## Which of the crystals that contain nitrogen has the wanted effective hole mass

We search 12 crystals that contain nitrogen for one whose effective hole mass equals 0.538 mₑ within 0.060 mₑ. Each candidate in turn gets a calculation with r2SCAN in GPAW.

Earlier calculations give the band gap of each candidate, as the following table lists.

| candidate | structure | band gap (eV) |
|---|---|---|
| Li2GeN2 | I4/mmm | 1.4 |
| ScAlGaN3 | P3m1 | 1.8 |
| SrSn6N8 | Imm2 | 2.0 |
| NaNbN2 | R-3m | 1.3 |
| Hf2GeN4 | Imma | 1.3 |
| ScAl3N4 | P3m1 | 3.4 |
| AlIn3N4 | Pm | 0.7 |
| YSc5N6 | P4/mmm | 0.3 |
| Ca2HgC3N6 | C2/m | 2.0 |
| Al2GaInN4 | P-42m | 2.4 |
| TaNb3N4O4 | Cm | 2.1 |
| Y2Sc3Al3N8 | Cm | 1.3 |

Earlier results for crystals that contain nitrogen guide the search. In these crystals, the effective hole mass is mostly larger when the band gap is larger. Starting with ScAl3N4, we find an effective hole mass of 1.375 mₑ. This is too high, so the next candidate has a smaller band gap: Al2GaInN4, with 2.4 eV. It gives 0.515 mₑ. This value meets the target of 0.538 mₑ, so the search has found its crystal.